Target effective hole mass within crystals that contain oxygen

Among 9 crystals that contain oxygen, the search looks for an effective hole mass of 2.04 mₑ, within 0.04 mₑ. Each candidate is calculated in turn with rVV10 in Quantum ESPRESSO. Candidates and their band gap, known from earlier calculations:

```
candidate   structure  band gap (eV)
AsH5C4SO4         P-1            2.6
CdCO3            R-3c            2.5
MgSn3O4          P4mm            1.3
ZnSn3O4          P4mm            1.2
CaCdC2O6          R-3            3.3
SnPb5O6            Pm            0.8
GeSn3O4          P4mm            0.7
CdSn3O4          P4mm            0.6
PbAs2Te2O2       R-3m            0.5
```

Earlier results for crystals that contain oxygen show that those with a larger band gap mostly have a larger effective hole mass. This guides the choice here.

The first candidate is GeSn3O4. Its effective hole mass comes out at 1.70 mₑ. Too low. Next comes ZnSn3O4, with a larger band gap of 1.2 eV, giving 0.92 mₑ. The result for ZnSn3O4 moved away from the target, against the rule of thumb. Band gap is not all that counts. The search goes on. To bring the value up, CaCdC2O6 follows, whose band gap of 3.3 eV is larger. Result: 2.03 mₑ. The match to 2.04 mₑ identifies this crystal as the one sought. Three runs were made in all.